The task: find the share of Cl replaced by F that gives KCl (rock salt) a Young's modulus of 46 GPa, within 1 GPa. We calculate with PET-OMAD-S in UPET 0.3.1. We restrict the search to the settings we can compute, which are 0, 25, 75 and 100 %.

At 0 % the calculation gives 25 GPa. With the first run placed at the extreme end of the range and its result too low, the search could only move in one direction. 75 % was therefore tried next, giving 35 GPa.

The change helps, but too little. The next run goes further, to 100 %, and yields 45 GPa. We are within the tolerance now, and the search stops after three runs.

Read the table from top to bottom to follow the runs as they happened.

```
share replaced (%)  Young's modulus (GPa)
0                                      25
75                                     35
100                                    45
```